## The volume per atom across crystals that contain fluorine: locating a target value

The target is a volume per atom of 11.24 Å³ ± 0.20 Å³. Among 13 crystals that contain fluorine, candidates are calculated one by one using PBE+U (VASP). For guidance, the already known mean atomic mass of the candidates is tabulated below.

```
candidate	structure	mean atomic mass (u)
Cs4CaNi3F12	R-3m	48.79
KCaCoF6	P1	28.01
K2InFeF6	Fm-3m	36.28
K2Mn2O3F2	C2/m	30.45
CsTlFeF6	Imma	56.35
Rb4Mg3MnF12	R-3m	34.89
Ba2VOF6	Cc	45.56
SrVFeF7	C2	32.74
ScFeAg2F7	Imma	40.87
Zr2CoCu2F14	C2/m	33.39
Rb3KMn2F12	P-4m2	35.19
Mg2Ni2OF6	Fd-3m	26.91
YCrF7	P2_1	30.43
```

For crystals that contain fluorine, a larger volume per atom is mostly found together with a higher mean atomic mass, according to earlier results. Candidates are chosen accordingly.

Initial candidate: ScFeAg2F7, with 15.02 Å³. The next candidate, Mg2Ni2OF6, has a lower mean atomic mass of 26.91 u, chosen because the last result was too high. Its result is 11.20 Å³. The crystal therefore matches the target of 11.24 Å³ within tolerance, after two runs.